## Screening crystals that contain hafnium for a target density of states near the Fermi level

One at a time, candidates from 11 crystals that contain hafnium are calculated with AM05 in SIESTA 5.4.2, until one shows a density of states near the Fermi level of 0.91 states/eV per atom within 0.03 states/eV per atom. The crystal structures had been relaxed with PBE before these calculations. The candidates and their known mean atomic mass are as follows:

```
candidate          mean atomic mass (u)
ZrHf4N5 (R-3m)                     87.5
SrHfH6 (R-3m)                      34.0
Hf3Si2 (P6_3/mmc)                 118.3
ZrHfNbN3 (P3m1)                    67.4
Hf2TaNbC4 (C2/m)                   84.9
Hf3Ga2W3 (R32)                    153.3
HfN (rock salt)                    96.2
Hf3B2 (P6_3/mmc)                  111.4
CaHfH6 (R-3m)                      28.1
HfW2MoN4 (P3m1)                    87.3
Hf4C3N (R-3m)                      95.5
```

In earlier results for crystals that contain hafnium, mean atomic mass and density of states near the Fermi level have mostly risen together, a higher mean atomic mass going with a higher density of states near the Fermi level. This helps decide which candidate to try.

The search starts with HfW2MoN4, whose density of states near the Fermi level comes out as 0.35 states/eV per atom.

The result is below the target. The next candidate, Hf3Ga2W3, has a higher mean atomic mass of 153.3 u and gives 1.05 states/eV per atom.

The result is above the target. The next candidate, Hf3Si2, has a lower mean atomic mass of 118.3 u and gives 0.56 states/eV per atom.

The search ended without a match. Judging by the results so far and the rule that guided the search, the wanted crystal should have a mean atomic mass between 118.3 u and 153.3 u, but none of the untried candidates falls in that range. The closest result was that of Hf3Ga2W3, at 1.05 states/eV per atom.